This part of the work searches over share of Co replaced by Al for CoCu (R-3m) until its lattice parameter c matches 12.6890 Å to within 0.0005 Å, using MACE-MPA-0 calculations in MACE 0.3.16. Only 0, 6.25, 12.5 and 25 % are open to us as settings for the runs.

We started at 0 % and got 12.6818 Å. A value that is too low from the very end of the range narrows things down to one side. Our next run therefore used 6.25 %, and it returned 12.6848 Å.

Drawing a straight line through the last two results puts the target near 15.0 %. We ran the closest available setting, 12.5 %, and got 12.6891 Å. This meets the target of 12.6890 Å within the tolerance, and the search is finished.